### A target band gap among crystals of space group Pna2_1

We searched 13 crystals of space group Pna2_1 for a band gap of 0.958 eV within 0.100 eV, calculating one candidate at a time with r2SCAN in VASP. All crystal structures had been relaxed with PBEsol before these calculations. The mean atomic mass is already known for all candidates:

| candidate | mean atomic mass (u) |
|---|---|
| MgGeN2 | 31 |
| MgSiAs2 | 51 |
| InAlN2 | 42 |
| SiO2 | 20 |
| LiGaS2 | 35 |
| ZnSiN2 | 30 |
| MgSiN2 | 20 |
| ScAlN2 | 25 |
| LiNbO3 | 30 |
| AlCuO2 | 31 |
| MgSiP2 | 29 |
| MgSnN2 | 43 |
| MgSiSb2 | 74 |

Earlier results show that, for crystals of space group Pna2_1, the band gap is mostly smaller when the mean atomic mass is higher. This guides which candidate comes next.

The search begins with MgSiAs2, at 1.762 eV. Above the target, hence MgSiSb2 next, whose mean atomic mass of 74 u is higher. Result: 1.005 eV. The result is within tolerance, so this is the crystal sought, and the search ends after two runs.